The question is at which thickness of a film with (100) faces the surface energy of Al2Ru (Fddd) reaches 2.563 J/m², within 0.010 J/m². Calculations with r2SCAN in the unnamed plane-wave code answer it. The calculations cover only the settings 3.5, 5.9, 8.2 and 10.6 Å.

The first setting is 10.6 Å. It gives 2.597 J/m². Too high a result at the end of the range leaves only one direction open. The first run gave such a result. The next run therefore uses 8.2 Å. It yields 2.596 J/m². The result moved the right way, not far enough. The search goes on to 5.9 Å, which gives 2.562 J/m². The result is close enough to the target. The search took three runs.